### Matching a required minimum direct gap within crystals of space group Cm

Among 11 crystals of space group Cm, the aim is to find one whose minimum direct gap equals 0.74 eV to within 0.04 eV. Candidates are calculated one after another with PBE in GPAW 26.7.0.

Earlier calculations provide the volume per atom for all candidates. These values are collected below.

```
candidate,volume per atom (Å³)
Zr2HfGeO8,13.59
ZnCdSn4O6,17.90
AlGa7As8,23.93
Cd2SeS,27.69
CuAu2TeS3I,29.09
Na2Bi2TeS3,26.66
Al3Ga4As7,23.82
Al6Sb2As3P,25.10
MgZn5O6,12.31
Al4InAs2P3,22.87
Zn4SeS3,20.93
```

Within crystals of space group Cm, earlier results link a larger volume per atom to a smaller value of minimum direct gap in most cases. The candidates are chosen accordingly. First, Zn4SeS3 is calculated, giving a minimum direct gap of 1.66 eV. This result is too high, so the next candidate has a larger volume per atom: Na2Bi2TeS3, with 26.66 Å³. It gives 1.27 eV. Because the result is too high, CuAu2TeS3I is calculated next. Its volume per atom of 29.09 Å³ is larger, and it yields 0.76 eV. The crystal therefore meets the requirement, and no further candidate is examined.